Target: an electron affinity of 2.894 eV, within 0.200 eV. The candidates are 13 sheets that contain oxygen. Their electron affinity is calculated one by one with LDA in Quantum ESPRESSO. The crystal structures were relaxed beforehand with PBE+D3(BJ).

The table below shows the band gap for each candidate. These values come from earlier calculations.

```
candidate	form	band gap (eV)
AlClO	2 layers	5.6
PbO	4 layers	2.0
HgSO4	2 layers	1.7
CdPb3O4	2 layers	1.3
CaCdH4O4	3 layers	2.6
Sb2S2O	single layer	0.3
Mg4H2O5	single layer	2.7
NiPtO4	single layer	0.5
WMoO4	2 layers	0.9
NbIBrO	single layer	0.7
PtO2	5 layers	1.3
NbI2O	single layer	0.7
Ge2CO2	2 layers	1.4
```

The candidates are sheets that contain oxygen. For such sheets that contain oxygen, earlier results link a larger band gap with a smaller electron affinity in most cases. The choice relies on this link.

The opening candidate is NiPtO4, with a result of 7.115 eV.

This lies above the target. The search moves to a larger band gap. The candidate is Mg4H2O5 (2.7 eV), and it gives 1.180 eV.

The last two results suggest, on a straight line, a band gap of about 2.1 eV. The nearest candidate still open is PbO (2.0 eV). Its result is 2.950 eV.

It matches the target of 2.894 eV. The search stops after three runs.